Choice of the biaxial strain in the (0001) plane for a prescribed density of HfTaSiC (R3m)

Objective: the biaxial strain in the (0001) plane at which HfTaSiC (R3m) has a density of 11.10 g/cm³, to within 0.02 g/cm³. Method: PET-MAD-S 1.6 as implemented in UPET. Calculations are available only at the following settings: -1.2, 0, +1.2 and +2.4 %.

The first setting, 0 %, yields 11.39 g/cm³. The result so far is too high. Given that stretching a crystal usually lowers its density, +2.4 % is chosen next and yields 11.11 g/cm³. This lies within the tolerance, and the search ends.